## The ionisation energy across films that contain tin: finding a match

In this exercise we look among 12 films that contain tin for one with an ionisation energy of 9.192 eV, within 0.200 eV. The ionisation energy is calculated for one candidate at a time with HSE06@PBE in GPAW 26.7.0. The crystal structures used here had been relaxed beforehand with r2SCAN.

For every candidate the band gap is known from earlier calculations, and the table below summarises these values.

```
candidate	crystal structure	film	band gap (eV)
SnS2(110)	I-42d	11.7 Å	2.643
SnSiO4(010)	Cmmm	6.4 Å	3.479
GeSnSeS(11-20)	R3m	4.0 Å	1.691
PtSnSe(001)	P2_13	6.4 Å	1.066
GeSnN2(010)	Ima2	7.7 Å	1.879
SiGe2Sn(110)	I-42d	6.3 Å, H-capped	1.962
SnO2(0001)	P3_221	14.6 Å	3.256
SrSnTe2(001)	–	13 Å, Sn at the surface	1.083
ZnSnO3(0001)	R-3	9.4 Å	3.860
Si4GeSn(11-20)	P3m1	6.1 Å, H-capped	2.081
HfSnO4(110)	I4_1md	9.6 Å	4.081
Cs2SnBr6(111)	Fm-3m	18.7 Å	2.609
```

The choice of candidates is guided by earlier results for films that contain tin, in which a larger band gap mostly comes with a higher ionisation energy.

As a first candidate we take ZnSnO3(0001), which gives 8.188 eV.

Too low. A crystal with a larger band gap should bring us closer, so we try HfSnO4(110) with 4.081 eV, which gives 9.071 eV.

This matches the target of 9.192 eV, so the search stops after two runs.